We are looking for a crystal with a density of 4.4 g/cm³, within 0.2 g/cm³, among 12 crystals of space group P2_1. The density of each candidate is calculated with PBEsol in the unnamed code, one by one. The mean atomic mass of every candidate is already known:

```
candidate     mean atomic mass (u)
SiC                             20
SiSn                            73
MnReGe2                         97
Mg2SiSnN4                       31
Al2CoNi                         43
CoPdGe2                         78
NbMnSn2                         96
CsPH2O4                         29
Mg2AlInP2O10                    26
PdMoSi2                         65
NbAlO4                          31
Pd2SiGe                         78
```

The choice is guided by a pattern seen earlier in crystals of space group P2_1. Those whose mean atomic mass is higher mostly have a higher density.

CoPdGe2 goes first, and its density comes out at 9.3 g/cm³. That is too high, so the next pick has a lower mean atomic mass: CsPH2O4, at 29 u. It gives 3.3 g/cm³. On a straight line through the last two results, the target falls at a mean atomic mass of about 38 u. So we try Al2CoNi, the closest one left at 43 u, and get 6.0 g/cm³. The value lies above the target. A crystal with a lower mean atomic mass should help, so Mg2SiSnN4 (31 u) is next, giving 4.3 g/cm³. With this result, the search is over: this is the crystal we wanted, found after four runs.